The aim is to find the pressure that brings the change in volume per atom of LiPN2 (I-42d) to -7.1 % with a tolerance of 0.5 %. Calculations are carried out at the r2SCAN level in VASP. No settings other than 5, 10, 15 and 20 GPa were included in the calculations.

The search begins at 15 GPa, where the value is -8.1 %. As the result lies below the target and the direction of change is not yet known, a second calculation is carried out at 5 GPa. It gives -3.3 %. As the target is enclosed by the runs at 5 GPa and 15 GPa, we proceed to 10 GPa, between them, and obtain -5.8 %. The target of -7.1 % is bracketed by the neighbouring settings 10 GPa and 15 GPa, but both results lie outside the tolerance. The best available setting is 15 GPa, which gives -8.1 %, and a straight-line interpolation puts the target at approximately 12.8 GPa.